**A survey of films that contain gallium for a chosen ionisation energy**

Calculations with GPAW at the PBEsol+D3(BJ) level are applied to 14 films that contain gallium, one at a time, to find a crystal whose ionisation energy is 4.91 eV within 0.05 eV. Before these calculations, all structures were relaxed using r2SCAN. Earlier calculations provide the band gap for every candidate, as summarised below.

| candidate | crystal structure | film | band gap (eV) |
|---|---|---|---|
| Ga2InSb3(100) | I-4m2 | 8.8 Å | 0.5 |
| Al3GaIn2As3P3(010) | Cm | 6.1 Å | 0.5 |
| Al4GaP5(100) | Imm2 | 7.8 Å | 1.4 |
| Ga5As4P(100) | Imm2 | 6.0 Å | 0.3 |
| Ga5As3P2(100) | Imm2 | 5.9 Å | 0.3 |
| Ga2AsP(11-20) | R3m | 5.9 Å | 0.3 |
| Ga6As5P(010) | Cm | 17.9 Å | 0.8 |
| Ga2AsN(100) | Pmn2_1 | 5.4 Å | 0.9 |
| AlGaInN3(001) | P2_1 | 9.8 Å | 1.6 |
| Ga2SeS(110) | Pmn2_1 | 10.4 Å | 1.4 |
| GaSb(110) | zinc blende | 8.6 Å | 0.6 |
| AlGaInAs3(10-10) | P6_3mc | 10.6 Å | 0.8 |
| Al2GaAs2P(11-20) | P3m1 | 4.0 Å | 1.9 |
| Ga3Sb2As(100) | I-4m2 | 4.2 Å | 0.8 |

Earlier results for films that contain gallium point to a common trend: where the band gap is larger, the ionisation energy is mostly higher as well. This relation guided the choice of candidates.

The search starts with GaSb(110), for which the calculation gives 4.46 eV. The value lies below the target, which points to a candidate whose band gap is larger. For Ga2AsN(100), with 0.9 eV, the result is 5.24 eV. Too high a result leads next to Ga6As5P(010), whose band gap of 0.8 eV is smaller, and the calculation gives 4.96 eV. This crystal is therefore the one that was sought, and the search ended there.